**Biaxial strain in the (100) plane as a handle on the volume per atom of ScAl3N4 (Cm)**

The goal is to find the biaxial strain in the (100) plane at which the volume per atom for ScAl3N4 (Cm) comes to 11.684 Å³, within 0.020 Å³. I ran PBE calculations in VASP 6.6.1 at several settings. Runs are limited to -1, 0, +1 and +2 %, and no other settings are available.

The first run, at 0 %, gives 11.560 Å³. The value so far is too low. Since stretching a crystal usually gives it more volume, the next setting to try is +2 %, which gave 11.780 Å³.

Drawing a straight line through the last two results puts the target at roughly +1.1 %. The closest available setting, +1 %, gives 11.677 Å³. This one is inside the tolerance, which ends the search.